I tried to identify which of 9 crystals with the half-Heusler structure has an elastic constant C44 matching 24.22 GPa within 2.00 GPa. For this I ran PET-OMAD-S calculations in UPET, one candidate at a time. The following table shows the formation energy of the candidates, as known from earlier calculations.

```
candidate  formation energy (eV/atom)
LiAlGe                        −0.2977
LiGaGe                        −0.2918
TiAlAu                        −0.4543
LiZnN                         −0.3573
LiInGe                        −0.2610
LiTlGe                        −0.0997
ZrPdSi                        −0.8109
LiCuS                         −0.7562
MgZnSn                        −0.1324
```

For crystals with the half-Heusler structure, earlier results suggest that the elastic constant C44 is mostly lower when the formation energy is higher. I used this rule to pick candidates.

My first calculation was for LiZnN, with a result of 76.18 GPa. Since the result was above the target, I moved to a higher formation energy and tried LiTlGe (−0.0997 eV/atom), which gave 25.28 GPa. I took this crystal as the answer, having made two runs.